## Gap between filled and empty levels of CaSb2O6 (P-31m) as a function of share of O replaced by N

We sought the share of O replaced by N at which the gap between filled and empty levels of CaSb2O6 (P-31m) reaches 2.306 eV within 0.030 eV, using r2SCAN calculations in the unnamed plane-wave code. Calculations are available only at the following settings: 0, 2.08, 4.17 and 16.67 %.

The search started at 4.17 % with a result of 2.215 eV. As the result lies below the target and a single run does not indicate which way to proceed, we tried 16.67 %, which gives 1.803 eV. From a linear estimate based on the last two runs, the target should be reached near 1.4 %. The run at 2.08 %, the nearest available setting, gives 2.291 eV. The tolerance is thus satisfied, and the search terminates after three runs.